A crystal with a density of states near the Fermi level of 0.539 states/eV per atom, to within 0.030 states/eV per atom, is to be found among 14 crystals with the Heusler structure. Each candidate is calculated in turn with WC in GPAW. Listed below, for each candidate, is the mean nearest-neighbour distance as obtained in earlier calculations.

| candidate | mean nearest-neighbour distance (Å) |
|---|---|
| Mg2ZnPd | 2.7643 |
| LiMg2Zn | 2.8468 |
| MgZnNi2 | 2.5245 |
| LiSc2Rh | 2.8145 |
| CrAlFe2 | 2.4340 |
| Li2CuBi | 2.7916 |
| LiMg2Tl | 2.9920 |
| TiAlFe2 | 2.5023 |
| LiAg2Sb | 2.8812 |
| V2RuMo | 2.6057 |
| MgNi2Sn | 2.6408 |
| LiSc2Co | 2.7543 |
| LiAl2Rh | 2.6020 |
| MnNi2Sb | 2.5879 |

For crystals with the Heusler structure, earlier results indicate that the density of states near the Fermi level mostly falls as the mean nearest-neighbour distance rises. Candidates were therefore chosen on this basis.

LiAl2Rh is calculated first. A density of states near the Fermi level of 0.374 states/eV per atom is obtained. A crystal with a smaller mean nearest-neighbour distance is required, as the last value is too low. TiAlFe2, whose mean nearest-neighbour distance is 2.5023 Å, yields 0.898 states/eV per atom. A straight line through the last two results puts the target at a mean nearest-neighbour distance of about 2.5706 Å. Of the remaining candidates, MnNi2Sb comes closest (2.5879 Å), and it gives 0.545 states/eV per atom. The target of 0.539 states/eV per atom is matched within the tolerance by this crystal, and the search was closed after three runs.